We have 9 crystals of space group I-42m. We want one with a volume per atom of 18.6 Å³, give or take 0.3 Å³. Each candidate is calculated in turn, using LDA in SIESTA 5.4.2.

We already know the mean atomic mass for every candidate. Here it is:

```json
[
  {"candidate": "Li3PS4", "mean atomic mass (u)": 22.50},
  {"candidate": "Ga4As3P", "mean atomic mass (u)": 66.83},
  {"candidate": "ZnCd3Se4", "mean atomic mass (u)": 89.81},
  {"candidate": "Cd4TeSeS2", "mean atomic mass (u)": 90.04},
  {"candidate": "Cu3SbS4", "mean atomic mass (u)": 55.08},
  {"candidate": "Al4SbAsP2", "mean atomic mass (u)": 45.82},
  {"candidate": "SiSn7", "mean atomic mass (u)": 107.38},
  {"candidate": "Cu3SbTe4", "mean atomic mass (u)": 102.85},
  {"candidate": "Cu3SbSe4", "mean atomic mass (u)": 78.54}
]
```

Among crystals of space group I-42m, a higher mean atomic mass mostly goes with a larger volume per atom. This guides our choice.

1. Our first calculation is for Cd4TeSeS2. It gives 27.0 Å³.
2. Too high, so the next pick has a lower mean atomic mass. That is Li3PS4, at 22.50 u, and it comes out at 18.5 Å³.

So this is the crystal that matches the target of 18.6 Å³. The search ends.